The question is which of 11 crystals of two elements has a density of 1.2 g/cm³, within 0.3 g/cm³. The density is calculated with PBE in the unnamed plane-wave code, for one candidate at a time. The table lists each candidate with its mean atomic mass, which is already known.

| candidate | mean atomic mass (u) |
|---|---|
| CaSn2 (I4/mmm) | 92.5 |
| Be3Cd (Cu3Au type) | 34.9 |
| BeTl2 (Pn-3m) | 139.3 |
| Zr2H3 (P6/mmm) | 37.1 |
| TiSi2 (C2/m) | 34.7 |
| RhIr2 (P-3m1) | 162.5 |
| Ti3H2 (P-6m2) | 29.1 |
| SrLi6 (P-3m1) | 18.5 |
| SrOs (NiAs type) | 138.9 |
| Sn3O2 (R-3m) | 77.6 |
| BaH4 (P-6m2) | 28.3 |

Earlier work on crystals of two elements gives a rule. A higher mean atomic mass mostly means a higher density. The search follows this rule. The first candidate is Ti3H2. Its density comes out as 3.8 g/cm³. This is too high. So the next candidate should have a lower mean atomic mass. It is SrLi6, with a mean atomic mass of 18.5 u. It gives 1.1 g/cm³. So this crystal meets the target of 1.2 g/cm³. The search stops.